## AgBr (rock salt): finding the pressure that gives a target maximum zone-centre phonon frequency without LO shift

At which pressure does the maximum zone-centre phonon frequency without LO shift of AgBr (rock salt) come to 128.6 cm⁻¹, within 1.0 cm⁻¹? This is determined here by calculations with PBEsol, carried out in Quantum ESPRESSO 7.5. Only the settings 2, 4, 6 and 8 GPa were available for the runs.

At 2 GPa, the first calculation gives a value of 100.8 cm⁻¹. The opening run sat at one end of the available settings, and the value it produced was too low. The remaining candidates all lie on one side, so 6 GPa comes next. Its result is 120.0 cm⁻¹.

A linear estimate from the last two results places the target near 7.8 GPa, so the next run is at 8 GPa, the closest available setting. It yields 128.2 cm⁻¹. The result lies within the tolerance, and the search is complete after three runs.

Each run mentioned above appears in the table that follows, in the order in which it was performed.

```
pressure (GPa)  max. phonon at Γ, no LO shift (cm⁻¹)
2                                              100.8
6                                              120.0
8                                              128.2
```